Finding a given volume per atom among crystals that contain yttrium

The target is a volume per atom of 14.7 Å³, within 0.8 Å³. The candidates are 15 crystals that contain yttrium. They are calculated one after the other with PBE+D3(BJ) in VASP. The following table gives the mean atomic mass, known in advance, for all candidates:

| candidate | mean atomic mass (u) |
|---|---|
| YNbTe2Se2 (P-6m2) | 99 |
| KYTaBiO6 (P4mm) | 61 |
| YTaSe2S4 (Pm) | 70 |
| YSbTe4 (P-6m2) | 120 |
| YVBr2N2 (R3m) | 55 |
| Y3InSe3S3 (R3m) | 71 |
| YF3 (Immm) | 36 |
| YBiTe2 (P3m1) | 138 |
| YTaBr3Cl5 (P1) | 69 |
| YAl3B4N8 (Pmm2) | 20 |
| YTaTe2Se2 (P-6m2) | 114 |
| YAlO3 (P3m1) | 33 |
| YBiTeO2 (I4mm) | 91 |
| YMoSe3 (P3m1) | 84 |
| YCuTe2 (P-4m2) | 102 |

The choice is guided by earlier results. For crystals that contain yttrium, a higher mean atomic mass mostly means a larger volume per atom.

1. The search begins with YTaTe2Se2. The result is 26.2 Å³.
2. Too high. Next comes KYTaBiO6, whose mean atomic mass is lower at 61 u. Its result is 15.0 Å³.

This crystal is the one we were looking for. The search ends after two runs.